**The biaxial strain in the (001) plane that gives Si2GeSnO8 (Pm) a chosen density**

At which biaxial strain in the (001) plane does the density of Si2GeSnO8 (Pm) come to 5.587 g/cm³, within 0.009 g/cm³? Calculations with rigid-ion Morse in LAMMPS answer this. Runs are possible at -1.5, -0.75, 0, +0.75 and +1.5 % only.

At 0 %, the first calculation gives 5.494 g/cm³.
So far the result is too low, and stretching a crystal usually lowers its density. The next run therefore uses −0.75 % and yields 5.539 g/cm³.
A straight line through the two latest results meets the target near −1.55 %. The closest available setting is −1.5 %, which gives 5.586 g/cm³.
This meets the target of 5.587 g/cm³ within the tolerance, so no further run follows.